Target density of Si3Ge (P3m1): scan over biaxial strain in the (0001) plane

The question was at which biaxial strain in the (0001) plane the density of Si3Ge (P3m1) would come to 3.121 g/cm³, with a tolerance of 0.008 g/cm³. Calculations with PET-OMat-S in UPET were used to answer it. Runs were limited to -1.6, -0.8, 0, +0.8 and +1.6 %, and the answer was sought among these settings only.

The first run, at 0 %, gave 3.080 g/cm³.

Because stretching a crystal usually lowers its density, a value that was too low pointed towards -0.8 %. The run at -0.8 % gave 3.122 g/cm³. With this result inside the tolerance, the search was complete after two runs.